Selecting among crystals of four elements by estimated Vickers hardness

There are 13 crystals of four elements to choose from. We look for one with an estimated Vickers hardness of 4.31 GPa, within 0.40 GPa, calculating one candidate at a time with PET-OMat-S+D3(BJ) in UPET 0.3.1.

The volume per atom of each candidate has been calculated before. The table that follows reports these results.

```
candidate	structure	volume per atom (Å³)
Ga5SbAsP3	P1	22.186
Ga4In2Sb3As3	P3m1	27.732
AlGaInP3	Cm	21.868
Al4SbAsP2	Pm	22.915
Al2Ga5InP8	Cm	20.847
Al2GaP2N	P3m1	16.782
Ga3SbAsP	Cm	23.769
AlGa2In3N6	P3m1	13.396
Ga4InAs4P	I-4	23.343
Al3Ga2As3P2	Imm2	21.738
Ga2B3PN4	Imm2	9.040
AlGa2In3As6	P3m1	25.696
AlGa3In2N6	P31m	12.614
```

Among crystals of four elements, a larger volume per atom has in earlier results mostly gone together with a lower estimated Vickers hardness. The search draws on this tendency.

1. We begin with Al3Ga2As3P2, which gives 6.47 GPa.
2. Since the value is too high, the next candidate should have a larger volume per atom. For Ga4InAs4P (23.343 Å³), the result is 5.56 GPa.
3. By a linear estimate from the last two results, the target corresponds to a volume per atom near 25.548 Å³. The closest remaining candidate is AlGa2In3As6 (25.696 Å³), which yields 4.41 GPa.

This lies within the tolerance. This crystal is the one that was sought.